We now ask which of 14 crystals that contain phosphorus has an estimated Vickers hardness of 8.4 GPa, within 0.1 GPa. The estimated Vickers hardness is calculated with r2SCAN+rVV10 in VASP, one candidate at a time. Earlier calculations provide the bulk modulus of every candidate, which we collect here.

| candidate | structure | bulk modulus (GPa) |
|---|---|---|
| Ga3AsP2 | P3m1 | 84.83 |
| Al2In2SbP3 | Pm | 69.86 |
| Ga3As2P | I-4m2 | 79.01 |
| In3AsP2 | P3m1 | 67.72 |
| Al3As2P | I-4m2 | 82.70 |
| BP | wurtzite | 172.55 |
| AlGa2SbP2 | P3m1 | 75.51 |
| In3As2P | I-4m2 | 63.29 |
| In4AsP3 | P-43m | 67.47 |
| Al3P2N | P3m1 | 109.52 |
| InBSbP | R3m | 79.81 |
| Al3AsP2 | P3m1 | 87.34 |
| Al2In2AsP3 | Pm | 77.32 |
| AlGaSbP | Pmm2 | 70.02 |

To choose among the candidates, we use a trend seen in earlier results for crystals that contain phosphorus: those with a higher bulk modulus mostly show a higher estimated Vickers hardness.

For InBSbP, the first crystal we calculate, the estimated Vickers hardness is 7.4 GPa. That lies below the target, so we look for a higher bulk modulus. The choice is Ga3AsP2, whose bulk modulus is 84.83 GPa, and the result is 8.2 GPa. We are below the target, and a crystal with a higher bulk modulus comes next: Al3AsP2, at 87.34 GPa. Its result is 7.5 GPa. This result for Al3AsP2 lies further from the target, which the rule of thumb did not predict. So the bulk modulus is only part of the picture, and we carry on. Since the value is too low, the next candidate should have a higher bulk modulus. We take Al3P2N, with 109.52 GPa, which gives 8.3 GPa. With this, the target of 8.4 GPa is met, and the search among the crystals ends.